Pressure needed for a given electronic permittivity in Li2HfF6 (P-31m)

At which pressure does Li2HfF6 (P-31m) reach an electronic permittivity of 2.43, within 0.01? Runs with PBEsol in the unnamed code answer this. Runs are possible only at 0, 3, 6 and 9 GPa.

Starting at 3 GPa: 2.37.

Below target. One run does not show which way to go, so 9 GPa is tried next: 2.43.

Close enough to the target of 2.43. Search finished.